# Tuning the band gap of Hf3TeSe5 (single layer) by changing the biaxial strain in its plane

The task was to find the biaxial strain in its plane that brought the band gap of Hf3TeSe5 (single layer) to 0.190 eV, within 0.020 eV. Each run was a PBE calculation done in GPAW. We restricted ourselves to -2.4, 0, +1.2 and +2.4 %, because no calculations could be carried out at any other setting.

The first run, at +1.2 %, gave 0.346 eV. The result was too high. With only one point we could not know which way to go, so a second run at -2.4 % followed. It gave 0.000 eV. From the last two points, a straight line gave about -0.4 % for the target. The nearest available setting was 0 %. It gave 0.197 eV. That was close enough, and the search ended here.